Screening of crystals of two elements by density

Which of 13 crystals of two elements has a density of 6.79 g/cm³, within 0.50 g/cm³? The density is calculated with r2SCAN+SOC in the unnamed plane-wave code for one candidate at a time.

For all candidates, the mean atomic mass is already available, as listed below.

| candidate | structure | mean atomic mass (u) |
|---|---|---|
| SrPd2 | cubic Laves | 100 |
| RuMo | WC type | 99 |
| Zr3Au | Pm-3n | 118 |
| GaAs | zinc blende | 72 |
| RuW | Cmmm | 142 |
| Si3P4 | P6_3/m | 30 |
| SbF3 | Fm-3m | 45 |
| SiB4 | R-3m | 14 |
| LaPd3 | Cu3Au type | 115 |
| Cu2Sn3 | P-3m1 | 97 |
| MoN | P6_3/mmc | 55 |
| VPt | Pmma | 123 |
| Ag3Pd | Cu3Au type | 108 |

Earlier results for crystals of two elements show that those with a higher mean atomic mass mostly have a higher density. This guides the choice of candidates.

1. Starting with MoN, the density is found to be 9.14 g/cm³.
2. Because the result is too high, Si3P4 is calculated next. Its mean atomic mass of 30 u is lower, and it yields 2.30 g/cm³.
3. A linear estimate from the last two results puts the target near a mean atomic mass of 46 u. The nearest remaining candidate is SbF3 (45 u), which yields 6.67 g/cm³.

The crystal therefore meets the requirement, and no further candidate is examined.